This search determines the biaxial strain in the (001) plane that brings the effective hole mass of SiSn3O8 (Immm) to 1.56 mₑ (tolerance 0.01 mₑ). Each run is a PBE calculation in SIESTA 5.4.2. Runs are available only at 0, +0.75, +1.5 and +2.25 %.

The search starts at 0 %, where the value is 1.48 mₑ. The first result, obtained at the outermost setting, is under the target. All remaining settings therefore lie in one direction, and the next run, with +1.5 %, gives 1.53 mₑ. The last two results, joined by a straight line, point to about +2.40 %. We run the nearest available setting, +2.25 %, and obtain 1.56 mₑ. This meets the target of 1.56 mₑ within the allowed deviation. No further runs are needed.